I wanted to find the share of Pt replaced by Ni at which PdPtSi (Amm2) has a lattice parameter a of 3.396 Å (tolerance 0.010 Å), so I ran CP2K with PBE at several settings. The settings available to me are 0, 33.3, 66.7 and 100 %, and nothing in between.

I began with 0 %, which gave 3.582 Å. The value from my first run was too high, and that run had used the last setting available in that direction. That left one side only, so I tried 33.3 % and got 3.523 Å. I was heading the right way but hadn't reached the target, so I tried 66.7 % next. The result was 3.396 Å. This is close enough to 3.396 Å, and the search ended with that run.